# Tuning the minimum direct gap of Si3Ge4Sn (Amm2) through the strain along [010] under uniaxial stress

Our question concerns Si3Ge4Sn (Amm2): what strain along [010] under uniaxial stress brings its minimum direct gap to 0.72 eV, give or take 0.01 eV? To find out, we run HSE06 calculations in VASP 6.6.1. The structures entering these calculations come from an earlier relaxation with PBEsol. The set of possible settings is fixed: runs can be made at -1.2, 0, +1.2 and +2.4 %, but not at any other value.

A first run at -1.2 % gives a value of 0.77 eV. Since the first run already sat at an end of the range and came out too high, the search can only move the other way. +1.2 % gives 0.63 eV. A straight line through the last two runs reaches the target at about -0.3 %. The nearest available setting is 0 %, and it gives 0.72 eV. That is close enough to the target of 0.72 eV, and the search stops after three runs.